# Finding the strain along [100] under uniaxial stress that gives SrZn2Ge2 (I4/mmm) a chosen density

We want the strain along [100] under uniaxial stress that brings the density of SrZn2Ge2 (I4/mmm) to 5.68 g/cm³, to within 0.01 g/cm³. Calculations with SevenNet-l3i5 in SevenNet are used to find it. Runs are limited to -2, -1, 0, +1 and +2 %, and no other setting can be chosen.

The search begins with a run at 0 %, which gives 5.72 g/cm³.

The next run uses +2 %. It was chosen because the value so far is too high and because stretching a crystal usually lowers its density. The result is 5.68 g/cm³.

Since this is close enough to 5.68 g/cm³, within the tolerance, no further runs are needed. The search took two runs in total.